## Which of the crystals that contain sulfur reaches the wanted longitudinal speed of sound

We search 12 crystals that contain sulfur for a longitudinal speed of sound of 4.240 km/s within 0.100 km/s, running MACE-MPA-0 in MACE 0.3.16 for one candidate after another. The mean nearest-neighbour distance of each candidate is known from earlier calculations:

```
candidate     structure  mean nearest-neighbour distance (Å)
AlAgS2            I-42d                               2.3554
CaTiSO2          P4/mmm                               2.2061
Pd4Se5S3             R3                               2.3833
InMo4S8           F-43m                               2.3906
MgS            wurtzite                               2.4657
MgCu2GeSe2S2         C2                               2.3505
ZrHf3Te2S2O4         P1                               2.2953
Li2ZnSnS4        Pmn2_1                               2.3902
GeSnS2               Cm                               2.6212
Ge4Te2SeS          P2/m                               2.8336
Zn3TeSeS           Imm2                               2.4781
Pb5Se4S          I4/mmm                               3.0616
```

In earlier results for crystals that contain sulfur, the longitudinal speed of sound is mostly lower where the mean nearest-neighbour distance is larger. The search relies on this within these crystals.

The search begins with ZrHf3Te2S2O4, whose longitudinal speed of sound is 4.356 km/s.

The result is above the target. We move to a larger mean nearest-neighbour distance and try AlAgS2 (2.3554 Å), which gives 4.686 km/s.

The result for AlAgS2 moved away from the target, against the rule of thumb, so the mean nearest-neighbour distance is not all that counts. Since the value is too high, we choose MgS, whose mean nearest-neighbour distance is larger at 2.4657 Å. The result is 6.311 km/s.

For MgS, the result moved the wrong way. The mean nearest-neighbour distance is evidently not the only factor. Since the value is too high, we choose Ge4Te2SeS, whose mean nearest-neighbour distance is larger at 2.8336 Å. The result is 4.200 km/s.

After four runs, Ge4Te2SeS reaches 4.200 km/s and so matches 4.240 km/s.